Search over strain along [001] under uniaxial stress for a specified density of Ni3Cu3Sn2 (Pm)

The question is at which strain along [001] under uniaxial stress the density of Ni3Cu3Sn2 (Pm) reaches 9.291 g/cm³, within 0.005 g/cm³. Calculations with MACE-MPA-0 in MACE are used to answer it. Calculations could be carried out only at the following settings: -1.5, -0.75, 0, +0.75 and +1.5 %.

The first run, at 0 %, gave 9.237 g/cm³. Given that stretching a crystal usually lowers its density, a value that is too low indicates on which side the next setting should lie. Accordingly, -1.5 % was chosen and gave 9.292 g/cm³.

This result falls within the accepted tolerance around the target of 9.291 g/cm³. No further setting was tested. Interpolating between the runs, exactly 9.291 g/cm³ would be reached at about -1.473 %.